Question: which of 11 crystals of space group Fm-3m reaches an elastic constant C44 of 18 GPa, within 1 GPa? Candidates are taken one by one and calculated with PBE in Quantum ESPRESSO. For each candidate, the volume per atom is already available from earlier work. The table lists them.

```json
[
  {"candidate": "Cs2SiF6", "volume per atom (Å³)": 20.82},
  {"candidate": "Na2NiF6", "volume per atom (Å³)": 12.80},
  {"candidate": "Rb2SiF6", "volume per atom (Å³)": 17.91},
  {"candidate": "K2LiAlF6", "volume per atom (Å³)": 12.70},
  {"candidate": "K2NaCrF6", "volume per atom (Å³)": 14.86},
  {"candidate": "Cs2NaCrF6", "volume per atom (Å³)": 17.26},
  {"candidate": "Na2LiAlF6", "volume per atom (Å³)": 11.22},
  {"candidate": "MnFePd6", "volume per atom (Å³)": 14.89},
  {"candidate": "HfNiF6", "volume per atom (Å³)": 16.34},
  {"candidate": "Rb2WCl6", "volume per atom (Å³)": 29.45},
  {"candidate": "Na3Bi", "volume per atom (Å³)": 28.45}
]
```

To choose among the candidates, we use what earlier results show for crystals of space group Fm-3m: a larger volume per atom mostly comes with a lower elastic constant C44.

We start with K2LiAlF6. Its elastic constant C44 comes out as 40 GPa. That is above the target, so the next candidate has a larger volume per atom: Rb2SiF6, at 17.91 Å³. It gives 8 GPa. From the last two results, a straight line meets the target at a volume per atom of roughly 16.28 Å³. Among those left, HfNiF6 is nearest with 16.34 Å³, and its result is 18 GPa. The result is within the tolerance. This is the crystal we were searching for.